Adjustment of pressure to reach a specified lattice parameter a for Ba2TiPbO6 (P4/mmm)

This search addresses the pressure at which Ba2TiPbO6 (P4/mmm) attains a lattice parameter a of 4.1783 Å (tolerance 0.0050 Å), using CP2K at the PBE level. Calculations were restricted to 0, 2.5, 5 and 10 GPa.

An initial run at 2.5 GPa yields 4.2041 Å. Because pressure usually shortens the lattice parameters and the current value was too high, 10 GPa was chosen for the next run, giving 4.1325 Å. A straight line through the last two runs reaches the target at about 5.2 GPa. The nearest available setting, 5 GPa, gives 4.1782 Å. The tolerance is therefore satisfied, and the search was completed after three runs.